This entry searches 11 crystals of two elements for a volume per atom of 28.264 Å³, allowing a deviation of 0.200 Å³. Each candidate is calculated separately with SevenNet-l3i5 in SevenNet 0.13.0.

Known in advance for all candidates is the mean atomic mass, as listed here:

```
candidate,structure,mean atomic mass (u)
AlPd7,I4/mmm,96.49
HfSi,Pnma,103.29
CdPd,P4/mmm,109.41
CoW,CsCl type,121.39
LaCu5,P6/mmm,76.11
TiCu7,Fm-3m,61.59
Ni3As,P6_3/mmc,62.75
Mn2P,P-62m,46.95
Ta2C,CdI2 type,124.64
VAu4,I4/m,167.76
LaAu,Cmcm,167.94
```

The selection is guided by a trend found earlier for crystals of two elements: those with a higher mean atomic mass tend to have a larger volume per atom.

For CoW, the first candidate, the calculation yields 13.597 Å³. Since the value is too low, VAu4 is calculated next, its mean atomic mass (167.76 u) being higher. The result is 17.352 Å³. This is too low, so a crystal with a higher mean atomic mass is taken next: LaAu, whose mean atomic mass is 167.94 u. It gives 28.137 Å³. The search thus ends with this crystal, whose value matches the target of 28.264 Å³ within the tolerance.